# Finding the biaxial strain in the (0001) plane for a set density in ZrHfCN (R3m)

This entry finds the biaxial strain in the (0001) plane at which the density of ZrHfCN (R3m) reaches 9.524 g/cm³, within 0.040 g/cm³. Calculations with SevenNet-l3i5 in SevenNet supply each value. Runs are possible at -3, -1.5, 0, +1.5 and +3 % only.

Starting at 0 %, the calculation gives 9.874 g/cm³. The current value is too high. It is known that stretching a crystal usually lowers its density. This points the search to +3 %, and the run there gives 9.516 g/cm³. This meets the target of 9.524 g/cm³ within the tolerance, so no further run follows. Interpolation between the runs places exactly 9.524 g/cm³ at about +2.93 %.